# Which of the crystals that contain phosphorus meets a target band gap?

From a pool of 10 crystals that contain phosphorus, one candidate at a time is calculated with PBE in Quantum ESPRESSO, with the goal of finding a band gap of 0.562 eV to within 0.040 eV. Previously computed values of the mean nearest-neighbour distance are collected for all candidates in the following table.

```
candidate          mean nearest-neighbour distance (Å)
Al2AsP (R-3m)                                   2.5693
Ga3P2N (Cc)                                     2.1233
Lu4PClO4 (C2/m)                                 2.2892
KNaP2O6 (R3)                                    1.8559
Ga3In2Sb4P (R3m)                                2.6464
B3PN2 (Cm)                                      1.5073
SrFe2P2 (I4/mmm)                                2.4010
Ga4In2As3P3 (Cm)                                2.4498
Al6SbAs2P3 (P3m1)                               2.4344
Ga4Sb3P (P-43m)                                 2.5439
```

For crystals that contain phosphorus, earlier data suggest that the band gap is mostly smaller where the mean nearest-neighbour distance is larger, which is used to direct the search.

1. For the first candidate, Ga3P2N, the calculated band gap is 0.905 eV.
2. As this exceeds the target, a crystal with a larger mean nearest-neighbour distance is chosen next: Lu4PClO4, with 2.2892 Å, which gives 0.545 eV.

This crystal therefore meets the criterion of 0.562 eV, and the search concludes after two runs.